Among 8 crystals of space group P-3m1 that contain ruthenium, I want one whose Fermi velocity is 4.6 ×10⁵ m/s, within 0.1 ×10⁵ m/s. I run PBEsol in VASP, one candidate after another.

Known volumes per atom of the candidates, from earlier calculations:

| candidate | volume per atom (Å³) |
|---|---|
| RuMoN2 | 9.68 |
| NiRu | 12.08 |
| RuMo | 14.42 |
| Co2Ru | 11.49 |
| RhRu | 13.42 |
| Al2Ru | 14.71 |
| RuRe | 13.95 |
| NiRu2 | 12.58 |

My choice follows earlier results for crystals of space group P-3m1 that contain ruthenium, in which the Fermi velocity is mostly higher where the volume per atom is larger. I begin with Al2Ru and get a Fermi velocity of 5.2 ×10⁵ m/s. That is above the target. Next is RhRu, with a smaller volume per atom of 13.42 Å³. Result: 4.6 ×10⁵ m/s. This is the crystal I was looking for.